For TaWAs2Cl2 (P-6m2), I'm looking for the pressure that gives a density of 9.098 g/cm³ ± 0.050 g/cm³, using PBE+D3(BJ) in the unnamed code. The settings we could run are 0, 2, 4, 6 and 8 GPa. Nothing in between was computed.

First run at 0 GPa: 8.821 g/cm³.

Pressure raises the density. Given that the value is too low, 2 GPa is the sensible next setting, and it gives 9.115 g/cm³.

That meets the target of 9.098 g/cm³ within the tolerance. The search is finished.